The task here is to find, among 8 crystals of space group Pnnm, a crystal whose minimum direct gap is 1.07 eV within 0.10 eV. Each candidate is calculated in turn with LAK in VASP.

The table below lists the volume per atom of each candidate, as known from earlier calculations.

```
candidate  volume per atom (Å³)
ZnCl2                     21.36
FeAs2                     15.63
RuP2                      14.96
CdCl2                     25.55
CaCl2                     27.59
OsAs2                     17.56
RuAs2                     17.52
RuSb2                     22.61
```

Earlier results for crystals of space group Pnnm show that those with a larger volume per atom mostly have a larger minimum direct gap. We use this to guide the choice among the candidates. The search opens with FeAs2, which gives 0.85 eV. Too low. Following the rule of thumb, we move to a larger volume per atom and calculate RuAs2 (17.52 Å³), which gives 1.03 eV. This value lies within the tolerance of the target, so this crystal is the one we were looking for.